Search over biaxial strain in the (001) plane for a chosen volume per atom of Fe6Co2Ni3Pt (Pm)

This section looks for the biaxial strain in the (001) plane that gives Fe6Co2Ni3Pt (Pm) a volume per atom of 11.698 Å³, within 0.009 Å³. All runs use SevenNet-0 in SevenNet. Calculations are available only at -1.2, 0, +1.2 and +2.4 %.

Run 1 is at +2.4 % and gives 11.878 Å³. A result that is too high calls for a change of setting. The change is chosen because stretching a crystal usually gives it more volume. 0 % is taken next. It yields 11.765 Å³. The last two runs define a straight line. It meets the target at about -1.4 %. The next run is at -1.2 %, the nearest available setting, and gives 11.697 Å³. The tolerance is met. The search took three runs in total.